Search over shear strain ε_xz for a target energy above the undeformed crystal in MgB2 (P6/mmm)

The question for this part of the work was at what shear strain ε_xz the energy above the undeformed crystal of MgB2 (P6/mmm) comes to 2.7 meV/atom, within 0.2 meV/atom. We answered it with PBEsol calculations in the unnamed code. The set of settings we were able to run comprises +0.29, +0.57, +0.86, +1.14, +1.43, +1.71 and +2 % and nothing else.

The search opened with a run at +0.29 %, which gave 0.1 meV/atom. Since the energy rises as the crystal is deformed further, and the value found so far was too low, the search shifted to +1.14 %, where the result was 1.2 meV/atom. The value moved toward the target but did not reach it, so we pushed on to +1.43 % and obtained 1.9 meV/atom. The direction was right but the step was too small, so the following run went further, to +1.71 %, where we found 2.6 meV/atom. This lies within the tolerance, so the search ended here after four runs.

The runs discussed in this report are summarised below, arranged in the order in which they were performed.

| strain (%) | energy above the undeformed crystal (meV/atom) |
|---|---|
| 0.29 | 0.1 |
| 1.14 | 1.2 |
| 1.43 | 1.9 |
| 1.71 | 2.6 |